I look for the share of Zn replaced by Mg at which the lattice parameter a of ZnO (wurtzite) comes to 3.3155 Å, within 0.0020 Å, using PBE in Quantum ESPRESSO. Only the settings 0, 25, 50, 75 and 100 % can be calculated here.

The first run, at 50 %, gives 3.3035 Å. As the value is too low and one run leaves the direction open, my second run is at 100 %, with 3.3154 Å. This result is within the tolerance, which ends the search after two runs.